The question here is which pressure gives InCuO2 (P4mm) a density of 7.39 g/cm³, within 0.06 g/cm³. We calculate the density with PBEsol, using GPAW. Our runs are limited to the settings 0, 3, 9 and 12 GPa.

We start at 0 GPa and obtain 7.24 g/cm³.

The current value is too low, and pressure raises the density. The next setting is therefore 3 GPa. It returns 7.56 g/cm³. The search ends here without a setting that works. Between 0 GPa and 3 GPa the result crosses 7.39 g/cm³, but both values fall outside the tolerance. Of the two, 0 GPa comes closest with 7.24 g/cm³. A straight line between them hits the target at roughly 1.4 GPa.